**Finding a target Young's modulus among crystals of space group Cm**

Goal: a Young's modulus of 105.5 GPa, to within 10.0 GPa. The candidates are 12 crystals of space group Cm. PBEsol calculations in the unnamed plane-wave code are run for one at a time.

We start from earlier calculations. They give the following volume per atom for the candidates.

| candidate | volume per atom (Å³) |
|---|---|
| Al2GaCd3Bi3Te3 | 32.9 |
| Sc2AlIn2N5 | 11.2 |
| CdCu2SiSeO3 | 13.7 |
| HgCdSe2 | 28.5 |
| B6PN5 | 6.8 |
| Ge6Te2Se3S | 23.0 |
| In4SbP3 | 27.5 |
| Co4SiGe3 | 12.5 |
| Zn3In3AsP2Te3 | 27.1 |
| Cd2SeS | 26.4 |
| Al3InB2P6 | 17.8 |
| AgSi2P3 | 19.1 |

We can use a trend here. Earlier results for crystals of space group Cm show that the Young's modulus is mostly lower where the volume per atom is larger. This points to the next candidate.

Candidate one is Zn3In3AsP2Te3. Its calculated Young's modulus is 68.1 GPa.

That is too low. So a crystal with a smaller volume per atom comes next: Ge6Te2Se3S, whose volume per atom is 23.0 Å³. It gives 77.5 GPa.

Linear estimate: volume per atom near 10.8 Å³. Of the remaining crystals, Sc2AlIn2N5 is closest (11.2 Å³). The calculation gives 299.5 GPa.

The linear estimate is a volume per atom of about 21.5 Å³. Nearest among the rest is AgSi2P3, with 19.1 Å³. Its result is 108.1 GPa.

This is within the tolerance. It is the crystal we were looking for.